We seek the strain along [111] under uniaxial stress at which W (bcc) has a density of 19.462 g/cm³, within 0.009 g/cm³. The answer comes from WC calculations in GPAW 26.7.0. Only the settings -2.25, -1.5, -0.75 and 0 % are available for runs.

A first run at 0 % gives 19.337 g/cm³. The current result is too low. Because stretching a crystal usually lowers its density, the search turned to -1.5 %, which gave 19.462 g/cm³. This meets the target of 19.462 g/cm³ within the tolerance. The search ends after two runs.